Among 12 crystals that contain lutetium, the aim is to find one whose volume per atom is 29.9 Å³, within 0.5 Å³. Each candidate is calculated in turn with PET-MAD-S 1.6 using UPET.

The candidates and their known mean atomic mass are as follows:

```
candidate    structure  mean atomic mass (u)
Lu2Y              R-3m                   146
Lu2Sc2AsP3      I4/mmm                    76
LuCdCuAs2         P3m1                   100
LuIn3       Cu3Au type                   130
LuB2            P6/mmm                    66
LuYF6             P2/m                    47
Lu2ScCd9         P-3m1                   117
RbLuS2            R-3m                    81
Lu3TlC           Pm-3m                   148
LuAl2GaS6           R3                    49
LuAuSeS         I4_1md                   121
LuYN2            P-3m1                    73
```

In earlier results for crystals that contain lutetium, mean atomic mass and volume per atom have mostly risen together, a higher mean atomic mass going with a larger volume per atom. This helps decide which candidate to try.

First, Lu2ScCd9 is calculated. Its volume per atom is 22.2 Å³. Since the value is too low, the search turns to a higher mean atomic mass, choosing Lu2Y (146 u). It gives 29.9 Å³. With this result the target is met, and the search among the crystals is complete.